For GeO2 (rutile), a minimum direct gap of 1.52 eV is targeted, with a tolerance of 0.02 eV. The pressure is varied, and each setting is calculated with LDA (VWN) in FLEUR. The structures were not relaxed at the level used here. They were relaxed beforehand with PBEsol. The search is restricted to 0, 2, 4 and 8 GPa, since runs are possible at these settings alone.

The search begins at 0 GPa, which gives 1.42 eV.
The first run was made at an extreme setting. Its result was too low. This left only the settings on one side as candidates. The next choice was 4 GPa, which gave 1.61 eV.
Drawing a straight line through the last two points places the target near 2.1 GPa. At 2 GPa, the nearest setting, the result is 1.52 eV.
This result lies within the tolerance, so the search ends here.